To find the pressure that gives K2SeBr6 (Fm-3m) a mean nearest-neighbour distance of 2.80 Å within 0.01 Å, I ran r2SCAN calculations in GPAW 26.7.0. Runs are possible only at 0, 1, 2 and 3 GPa.

The first setting is 0 GPa. The result is 2.83 Å. The value so far is too high. Since pressure usually brings the atoms closer together, the next run was 1 GPa, which gave 2.80 Å. That is within the tolerance of the target, so the search ends here.